## A crystal with a wanted density among crystals that contain oxygen

Using UPET 0.3.1 and PET-MAD-S 1.6+D3(BJ), the density of 16 crystals that contain oxygen is calculated candidate by candidate until one reaches 5.705 g/cm³ within 0.200 g/cm³. The mean atomic mass of each candidate is already known and listed below.

```
candidate          mean atomic mass (u)
GaAgO2 (P6_3/mmc)                    52
Sc2O3 (Pbcn)                         28
AlGaO3 (R-3)                         29
TiSiO4 (Cmmm)                        23
NaV2HO6 (R3)                         22
KLiTa2O6 (R32)                       50
TaVCdO6 (P-1)                        49
Ag2O (Pn-3m)                         77
CdSnO2 (P4/nmm)                      66
CoAgO2 (R-3m)                        50
LaAlO3 (I4/mcm)                      43
TaNb2VO10 (P1)                       41
Li5AlO4 (Pmmn)                       13
HfMo2O8 (C2/m)                       45
Ca2ZrSnO6 (Fm-3m)                    39
Ba2ZnWO6 (Fm-3m)                     62
```

Here we rely on earlier results for crystals that contain oxygen, in which a higher mean atomic mass mostly goes together with a higher density.

Starting with Li5AlO4, the calculation gives a density of 2.320 g/cm³.

Too low, then. Next is TaVCdO6, whose mean atomic mass of 49 u is higher, and it yields 6.555 g/cm³.

Too high, then. Next is TaNb2VO10, whose mean atomic mass of 41 u is lower, and it yields 5.134 g/cm³.

As the value falls short of the target, the next candidate should have a higher mean atomic mass. This is HfMo2O8, at 45 u, which gives 5.164 g/cm³.

Here the search ends without a result. By the rule that guided it and the outcome of the four runs, the wanted mean atomic mass lies between 45 u and 49 u. Since none of the untried candidates falls in that interval, there is nothing left to compute. The closest value obtained was 5.164 g/cm³, for HfMo2O8.